# Finding the biaxial strain in the (100) plane that gives ZrTiO4 (Cmmm) a chosen electronic permittivity

This search looks for the biaxial strain in the (100) plane that gives ZrTiO4 (Cmmm) an electronic permittivity of 6.47 ± 0.01. The runs are made with PBE in VASP. Results can be obtained at -1.6, -0.8, 0, +0.8 and +1.6 % only.

The search starts at 0 %. The result is 6.44. This is too low. One run does not show which way to go, so a second run follows at -0.8 %. It gives 6.42.

The last step went the wrong way. The next run is on the other side, at +1.6 %. It gives 6.50. By a straight line through the last two results, the target lies at about +0.70 %. The nearest setting available is +0.8 %. There the result is 6.47. This matches the target of 6.47 within the tolerance. The search stops here.